The question here: at what biaxial strain in the (001) plane does the Fermi velocity of FePt (P4/mmm) reach 4.727 ×10⁵ m/s, within 0.006 ×10⁵ m/s? We answer it with LDA (VWN) calculations in FLEUR. The crystal structures had been relaxed beforehand, using PBEsol. Keep in mind that the runs are limited to 0, +0.5, +1 and +1.5 %.

Our first calculation is at 0 %, and it gives 4.850 ×10⁵ m/s. We started at the edge of the range and landed too high. From here the search can only go one way, so we try +0.5 %. This gives 4.832 ×10⁵ m/s. That step went the right way but not far enough, so we go further, to +1.5 %. It gives 4.726 ×10⁵ m/s. That is within the tolerance, so the search ends here after three runs.